Exercise: at which pressure does the change in volume per atom of TaAlO4 (P-4m2) reach -1.6 %, within 0.1 %? Calculations with RPBE in SIESTA answer this. Runs are possible only at 1.5, 3, 4.5 and 6 GPa.

A first run at 4.5 GPa yields -2.3 %. One run below the target fixes no direction, so a second is made at 1.5 GPa, giving -0.9 %. The last two runs, joined by a straight line, meet the target at about 3.0 GPa. At 3 GPa, the nearest setting, the result is -1.6 %. The result meets the target -1.6 % within the tolerance, so no further run is needed.